Searching crystals that contain calcium for a given effective hole mass

The aim is a crystal with an effective hole mass of 0.23 mₑ, within 0.04 mₑ, chosen from 9 crystals that contain calcium. Candidates are calculated one by one with WC in SIESTA.

I start from the band gap of the candidates, which is known from earlier calculations:

```
candidate	structure	band gap (eV)
BaCaTi2O6	Amm2	2.0
CaLiSb	P4/nmm	0.8
Ca6SbAsN2	Fm-3m	0.5
Ca6Sb2AsN	Fm-3m	0.6
Sr2CaTe3	P-3m1	1.7
Ca2Cl3F	Pmn2_1	4.7
Sr2CaSe3	P-3m1	2.2
CaMgHN	I-4m2	1.3
CaSiO3	cubic perovskite	3.7
```

Earlier results for crystals that contain calcium show that those with a larger band gap mostly have a larger effective hole mass. I use this to guide my choice.

1. To begin, I calculate Ca6SbAsN2 and obtain an effective hole mass of 0.17 mₑ.
2. The result is too low. The next candidate should have a larger band gap, so I take Ca6Sb2AsN, with 0.6 eV, and obtain 0.16 mₑ.
3. This goes against the rule of thumb: Ca6Sb2AsN takes me further from the target. So the band gap is not the whole story, and I keep going. Since the value lies below the target, I choose a crystal with a larger band gap. This is CaLiSb (0.8 eV), which gives 0.26 mₑ.

That meets the target 0.23 mₑ within the tolerance, so the search ends with this crystal.